**Search among crystals that contain silver for a given elastic constant C13**

Target: an elastic constant C13 of 54.20 GPa, within 3.00 GPa. Candidates: 13 crystals that contain silver. Method: PET-MAD-S 1.6 in UPET 0.3.1, one candidate at a time. The table lists the formation energy of each candidate from earlier calculations.

| candidate | structure | formation energy (eV/atom) |
|---|---|---|
| AgIrRuMo | P3m1 | 0.195 |
| LuAgS2 | R-3m | -1.541 |
| CdAg4Sb2 | R-3m | 0.068 |
| Sc3AgAs2Te2 | P-4m2 | -0.948 |
| NaAgBr2 | P4/mmm | -1.233 |
| Cu2AgSbS4 | I-42m | -0.289 |
| CuAgAuSn | P3m1 | 0.194 |
| In2Ag3 | R-3m | 0.024 |
| La2MgInAg4 | P4/mmm | -0.330 |
| YInAg2H8 | I-4 | 0.077 |
| Cs2AgAsCl6 | P4/mmm | -1.390 |
| La2MgTlAg4 | P4/mmm | -0.272 |
| NaAgBrF | R3m | -1.575 |

For crystals that contain silver, earlier results link the two properties. Those with a higher formation energy mostly have a higher elastic constant C13. The next candidate is chosen on this basis. The first candidate is NaAgBrF. Its elastic constant C13 comes out as 27.74 GPa. Too low. We pick a candidate with a higher formation energy, NaAgBr2 (-1.233 eV/atom). The result is 21.35 GPa. The result for NaAgBr2 does not follow the rule of thumb. So formation energy does not explain everything. The search continues. Since the value is too low, a crystal with a higher formation energy is chosen next. This is Cu2AgSbS4, with -0.289 eV/atom, and it gives 59.08 GPa. A straight line through the last two results points to a formation energy of about -0.411 eV/atom. So La2MgInAg4, with -0.330 eV/atom, is next. This gives 56.46 GPa. This is the one that was looked for. The search stops after four runs.